## Search over biaxial strain in the (001) plane for a chosen maximum zone-centre phonon frequency without LO shift of C (diamond)

Which biaxial strain in the (001) plane gives C (diamond) a maximum zone-centre phonon frequency without LO shift of 1622 cm⁻¹, within 3 cm⁻¹? Each run is an AIREBO calculation in LAMMPS 22 Jul 2025. Runs are limited to -2, -1, 0, +1 and +2 %.

The first run, at −1 %, gives 1686 cm⁻¹. This is too high, but one point gives no direction. Trying +1 %, which gives 1621 cm⁻¹. That is near enough to 1622 cm⁻¹, so the search ends after two runs.